For ZrO2 (P4_2/nmc), we search for the pressure that yields a volume per atom of 11.00 Å³ within 0.02 Å³, running PBEsol calculations in SIESTA. We restrict the runs to 0, 1.5, 3 and 6 GPa, and no intermediate settings are computed.

The first run, at 0 GPa, gives 11.16 Å³.

The current result is too high, and pressure lowers the volume per atom. The next run therefore uses 3 GPa and yields 10.99 Å³. This meets the target of 11.00 Å³ within the tolerance, so no further runs are needed.